**Work function across films that contain silicon and the search for a target value**

Which of these 12 films that contain silicon has a work function of 4.34 eV, within 0.05 eV? To find out, I calculate the work function for one candidate at a time with PBEsol in VASP. Earlier calculations give the mean nearest-neighbour distance for every candidate, as follows:

```
candidate         crystal structure                    film  mean nearest-neighbour distance (Å)
ZrCuSiAs(100)                P4/nmm                   9.1 Å                               2.5114
Hf2PtSi3(001)                     –  8 Å, Pt at the surface                               2.4962
BaSi(100)                      Cmcm                   9.9 Å                               2.8452
Rh3Si2(0001)                  P-3m1                  15.1 Å                               2.3918
W2MoSi6(110)                 I4/mmm                   6.8 Å                               2.5381
SrAl2Si2(10-11)               P-3m1                   9.7 Å                               2.5967
SiPbC2(11-20)                   R3m                   8.5 Å                               1.9469
NiPdSiGe(110)                  Pmm2                   9.3 Å                               2.3977
VSi2(0001)                        –  10 Å, V at the surface                               2.4689
TiTaMoSi2Ge(100)                  –  8 Å, Ti at the surface                               2.6122
Ru2Si(001)                     Pnma                   3.7 Å                               2.3880
NbWSi4(100)                    Cmmm                   6.8 Å                               2.5665
```

For films that contain silicon, earlier results suggest that the mean nearest-neighbour distance and the work function mostly move in opposite directions: a larger mean nearest-neighbour distance tends to mean a smaller work function. I chose the candidates with this in mind. Starting with NbWSi4(100), the result was 4.27 eV. Since the result is below the target, I moved to a smaller mean nearest-neighbour distance and took W2MoSi6(110) (2.5381 Å), which gave 4.36 eV. Since that is close enough to 4.34 eV, this crystal is the one the search was meant to find, and the search ends after two runs.